## Crystals of three elements screened for bulk modulus

Which of 12 crystals of three elements has a bulk modulus of 42.63 GPa, within 7.00 GPa? The bulk modulus is calculated with SevenNet-l3i5 in SevenNet 0.13.0, one candidate at a time.

The table below lists the volume per atom of every candidate, taken from earlier calculations.

```
candidate     structure  volume per atom (Å³)
ZrRh3B2          P6/mmm                 12.86
Sn3PbTe4          Pm-3m                 33.59
LiNi2Si        P6_3/mmc                 12.18
Fe4Co3Ni           Pmm2                 11.14
MnMoB8             P2/m                  8.10
ThPtSn     half-Heusler                 26.46
AgSi2P3              Cm                 19.35
BaYO3              Imma                 17.38
FeCoNi2            Pmmm                 11.02
RuWO5              Amm2                 13.53
MgGeO2             R-3m                 11.52
Hg6Se5S              R3                 30.24
```

Earlier results show a trend for crystals of three elements. Those whose volume per atom is larger mostly have a lower bulk modulus, and this guides the selection.

Candidate 1, FeCoNi2, yields 193.82 GPa. To bring the value down, Hg6Se5S is chosen for its larger volume per atom of 30.24 Å³. It yields 42.98 GPa. This crystal meets the target of 42.63 GPa, and the search stops here.